**Candidates from crystals that contain tungsten for a required density of states near the Fermi level**

Aim: among 14 crystals that contain tungsten, find one with a density of states near the Fermi level of 0.388 states/eV per atom (tolerance 0.020 states/eV per atom). Each candidate is calculated in turn with MS2, using GPAW. The crystal structures used here come from relaxations done with r2SCAN.

Before starting, the mean atomic mass of each crystal is available, as follows.

| candidate | structure | mean atomic mass (u) |
|---|---|---|
| NbW2Si4Ge2 | C2/m | 79.8 |
| WSiC2 | P6_3mc | 59.0 |
| GaWP | C2 | 94.8 |
| TaWMo2P4 | Pmm2 | 85.1 |
| W2MoC3 | P-6m2 | 83.3 |
| HfW | P4/mmm | 181.2 |
| Ta3W3C2N | P3 | 125.8 |
| PtIrW2 | Pmm2 | 188.7 |
| NbWMoSi6 | Imm2 | 60.1 |
| NbW2CN2 | Pm | 83.4 |
| BaWO3 | cubic perovskite | 73.8 |
| WSi3C4 | P3m1 | 39.5 |
| VW2Si4Ge2 | C2/m | 75.1 |
| TiWGe | P-62m | 101.4 |

Within crystals that contain tungsten, earlier results suggest that a higher mean atomic mass mostly means a higher density of states near the Fermi level. Candidates picked with that in mind.

First candidate: HfW, density of states near the Fermi level 1.012 states/eV per atom. Since the last result is too high, tried NbWMoSi6 (a lower mean atomic mass, 60.1 u) and got 0.245 states/eV per atom. The last two results, joined by a straight line, meet the target at a mean atomic mass of about 82.7 u. Of the remaining crystals, W2MoC3 (83.3 u) is closest. It gives 0.169 states/eV per atom. Against the rule of thumb, W2MoC3 ends up further from the target. Evidently the mean atomic mass alone does not decide it. Continuing the search. Since the last result is too low, tried Ta3W3C2N (a higher mean atomic mass, 125.8 u) and got 0.389 states/eV per atom. This crystal meets the target of 0.388 states/eV per atom. Search ended after four runs.